An elastic constant C12 of 47.09 GPa, to within 2.00 GPa, is wanted from among 10 crystals that contain cadmium. The elastic constant C12 is worked out in the unnamed plane-wave code with LDA, one crystal at a time.

Values of mean nearest-neighbour distance for the candidates come from earlier calculations and are given below.

| candidate | mean nearest-neighbour distance (Å) |
|---|---|
| CdAg (P4/mmm) | 2.85 |
| Zn5CdO6 (P3m1) | 1.95 |
| Zn5CdS6 (P3m1) | 2.31 |
| MgSc4Al2Cd (R-3m) | 2.91 |
| Zn5CdTe6 (P3m1) | 2.61 |
| Zn5CdSe6 (P3m1) | 2.43 |
| Al3Cd (P-6m2) | 2.82 |
| Mg3Zn2CdSe6 (P3m1) | 2.48 |
| Mg2ZnCdO4 (P3m1) | 1.97 |
| ZnCdO2 (P3m1) | 1.99 |

Earlier results for crystals that contain cadmium show that those with a larger mean nearest-neighbour distance mostly have a lower elastic constant C12. This guides the choice here, though the rule is drawn from crystals that contain cadmium only.

1. Zn5CdSe6 is calculated first and gives 52.04 GPa.
2. Too high. The next candidate should have a larger mean nearest-neighbour distance, so Mg3Zn2CdSe6 (2.48 Å) is tried. It gives 46.05 GPa.

This is the crystal in question, and the search ends.